## Screening crystals that contain selenium for a target effective hole mass

This page tracks a search through 10 crystals that contain selenium for an effective hole mass of 0.545 mₑ within 0.010 mₑ, with each candidate calculated separately in VASP 6.6.1 at the PBE level.

For each candidate, the band gap is known from earlier work, and the table below summarises it.

<table>
<tr><th>candidate</th><th>structure</th><th>band gap (eV)</th></tr>
<tr><td>Mg4Zn3HgTe6Se2</td><td>Cm</td><td>1.0</td></tr>
<tr><td>GaAuGeSe4</td><td>I-4</td><td>0.6</td></tr>
<tr><td>Sc2Sb2Te5Se</td><td>Pm</td><td>0.8</td></tr>
<tr><td>Zn4CdSeS4</td><td>R3m</td><td>0.7</td></tr>
<tr><td>ZnBeCd3Te4Se</td><td>C222</td><td>0.9</td></tr>
<tr><td>Ba2Sr2TeSe3</td><td>P4mm</td><td>1.9</td></tr>
<tr><td>Ge5SnTe4Se2</td><td>Cm</td><td>0.4</td></tr>
<tr><td>Zn5Pb2SeS6</td><td>R3m</td><td>0.7</td></tr>
<tr><td>Na3SbSe2S2</td><td>Fmm2</td><td>1.4</td></tr>
<tr><td>ZnCd3Se4</td><td>P-43m</td><td>0.6</td></tr>
</table>

The choice is guided by a pattern seen in earlier results for crystals that contain selenium: a larger band gap mostly comes with a larger effective hole mass. Starting with Na3SbSe2S2, the effective hole mass is 0.833 mₑ. Because the result is too high, we choose Sc2Sb2Te5Se next, whose band gap of 0.8 eV is smaller. Its value is 0.506 mₑ. From a straight line through the previous two points, the target should correspond to a band gap near 0.9 eV. ZnBeCd3Te4Se, with 0.9 eV, is the closest candidate left and comes out at 0.203 mₑ. The value for ZnBeCd3Te4Se moved against the expected direction, so the band gap is not all that counts here. We proceed with the remaining candidates. Because the result is too low, we choose Mg4Zn3HgTe6Se2 next, whose band gap of 1.0 eV is larger. Its value is 0.544 mₑ. With this result the search is complete, as this crystal is the one we set out to find.